### The density of VAlC2 (P3m1) as a function of strain along [0001] under uniaxial stress, and where it hits the target

We look for the strain along [0001] under uniaxial stress that brings the density of VAlC2 (P3m1) to 3.88 g/cm³, within 0.01 g/cm³, calculating each setting with PET-OMat-S in UPET. Only the settings -2, -1, 0, +1 and +2 % are available, so the search is limited to these values.

First setting: −2 %. Result: 3.98 g/cm³. Because stretching a crystal usually lowers its density and the current value is too high, the next setting to try is −1 %. This yields 3.96 g/cm³. The linear estimate from the last two runs puts the target near +3.0 %. We run at +2 %, the closest setting available, and get 3.88 g/cm³. This is within the tolerance, so the search ends here.